The biaxial strain in the (001) plane is sought at which Cs2PtCl6 (Fm-3m) has a volume per atom of 28.86 Å³ (tolerance 0.05 Å³). Runs are done with PBEsol in SIESTA. Runs can only be made at the following settings: -1.5, -0.75, 0, +0.75 and +1.5 %.

Run 1 at 0 %: 28.61 Å³.

The result so far is too low, and stretching a crystal usually gives it more volume. On that basis the search continues with +1.5 %, which returns 29.05 Å³.

A straight line through the last two runs reaches the target at about +0.85 %. The nearest available setting, +0.75 %, gives 28.85 Å³.

The search ends here, since the result is close enough to the target. Total: three runs.